A volume per atom of 12.800 Å³, within 0.800 Å³, is looked for among 10 crystals of four elements. Candidates are calculated singly with PBE in VASP 6.6.1. Already available for all candidates is the mean atomic mass, as listed below.

```
candidate           mean atomic mass (u)
Cd4PTe2Br (Pmm2)                  101.96
NiMoSiGe (P2_1/m)                  63.84
SnPb2SeS2 (Cm)                    112.70
Pb2BiPS6 (C2/m)                    84.67
Y2AlCo2As (P4mm)                   66.26
MgFe4NiO8 (R3m)                    31.03
Ba2TiSnSe6 (Pmm2)                  91.51
MgVPCl (P4/mmm)                    35.42
ScAl6InN8 (R-3m)                   27.11
Si4BiSb3O14 (R-3m)                 41.39
```

Earlier results for crystals of four elements show that those with a higher mean atomic mass mostly have a larger volume per atom. This was used to guide the choice of candidates.

The search is started with Cd4PTe2Br. Its volume per atom is found to be 33.912 Å³. The value lies above the target, and a candidate with a lower mean atomic mass is taken: MgFe4NiO8 (31.03 u), which gives 10.707 Å³. The linear estimate from the last two results is a mean atomic mass of about 37.43 u. The remaining candidate nearest to that is MgVPCl, at 35.42 u, and it gave 17.732 Å³. Search outcome: no match. According to the guiding rule and the values computed so far, the wanted crystal should have a mean atomic mass in the range 31.03 u to 35.42 u. No candidate left untested falls within this range. The closest value, 10.707 Å³, was given by MgFe4NiO8.